To find the pressure that brings the band gap of YScAlN3 (C2/m) to 0.37 eV within 0.01 eV, runs with PBE in VASP 6.6.1 are made at several settings. Runs could be performed at 0, 1.5, 3 and 6 GPa and at no other settings.

A first calculation at 0 GPa gives 0.39 eV.

With the first run placed at the extreme end of the range and its result too high, the search could only move in one direction. 3 GPa was therefore tried next, giving 0.35 eV.

By a linear estimate from the last two runs, the target lies at about 1.5 GPa. At 1.5 GPa, the nearest setting available, the value is 0.37 eV.

The result falls within the tolerance, which concluded the search.